Finding the strain along [001] under uniaxial stress that gives GeO2 (rutile) a chosen mean nearest-neighbour distance

Let's find the strain along [001] under uniaxial stress at which the mean nearest-neighbour distance of GeO2 (rutile) hits 1.848 Å, within 0.002 Å. We use UPET with PET-OMAD-S for each run. The settings we can run are -4.5, -3, -1.5 and 0 %, and those are the only ones available to us.

We begin at 0 %, which gives 1.884 Å. The value so far is too high. We know that stretching a crystal usually moves its atoms apart, so the next setting should be on the side this points to. That is -3 %, and it gives 1.859 Å.

A straight line through the two most recent points crosses the target at about -4.3 %. Running at the nearest setting, -4.5 %, gives 1.847 Å. Close enough, so no further runs are needed.